Calculations in VASP with PBEsol are used here. They should find the share of Ge replaced by C at which SiGe (zinc blende) reaches a transverse speed of sound of 3.830 km/s, within 0.090 km/s. We may pick from 0, 25, 75 and 100 %. No other setting can be run.

Run one is at 100 %. It yields 7.630 km/s. Because the first run sat at the end of the range and came out too high, only one side can be searched. 75 % is tried next. It yields 5.407 km/s. Still short of the target. Going further, to 0 %, gives 3.829 km/s. The result matches 3.830 km/s within the tolerance. We stop here.